Using SIESTA with PBEsol+D3(BJ), we screen 11 crystals that contain selenium one by one for a formation energy of -1.1340 eV/atom within 0.0300 eV/atom.

Each candidate's mean atomic mass is available beforehand:

```
candidate    structure  mean atomic mass (u)
GaCuSe2          I-42d                    73
Cd3HgSe2S2        Pmm2                    95
Ga2SeS           P-6m2                    63
MgBeSe2         P6_3mc                    48
Ga2TeSe          P-3m1                    87
Na4Mg2Se3S        Fmm2                    41
Zn4SeS3          P-43m                    55
Zn4CdSe3S2       I-4m2                    67
Ga2In2TeSe3         Pm                    92
Ca4TeSe3         Pm-3m                    66
ZnCd4Se5         I-4m2                    91
```

Among crystals that contain selenium, a higher mean atomic mass has mostly gone with a higher formation energy in earlier results, and this guides the search.

We start with Ga2SeS, whose formation energy comes out as -0.6533 eV/atom. To lower the result, the next candidate has a lower mean atomic mass: MgBeSe2 at 48 u, yielding -0.8264 eV/atom. The value is too high. Na4Mg2Se3S, with a lower mean atomic mass (41 u), gives -1.1207 eV/atom. This is the crystal sought, found after three runs.